The target is a mean nearest-neighbour distance of 1.9310 Å for SrMgVO4 (I4mm), within 0.0020 Å. I varied the pressure and calculated each setting with PBE in the unnamed code. Any run would have to use one of 0, 5, 10 and 15 GPa.

At 0 GPa, the first result is 1.9698 Å. Right now the value is too high. Since pressure usually brings the atoms closer together, I moved to 5 GPa. The value there is 1.9573 Å. From the last two runs, a linear estimate gives about 15.5 GPa. The closest available choice is 15 GPa. The result there is 1.9321 Å. This one is within the tolerance. The search is finished.